# Finding the shear strain between [010] and [100] that gives RuW3 (P2/m) a chosen mean nearest-neighbour distance

This section looks for the shear strain between [010] and [100] at which RuW3 (P2/m) has a mean nearest-neighbour distance of 2.6890 Å. A deviation of 0.0009 Å is allowed. The calculations use r2SCAN in VASP 6.6.1. The set of possible settings is 0, +1.2, +2.4 and +3.6 %, and no others can be run.

The first calculation is at 0 %. The result is 2.6919 Å. A value above the target at the end of the range leaves only one direction open. The run with +2.4 % comes next and gives 2.6828 Å. The last two runs define a straight line. This line reaches the target at roughly +0.8 %. The run at the nearest setting, +1.2 %, gives 2.6894 Å. This result is within the tolerance of the target. The search ends here.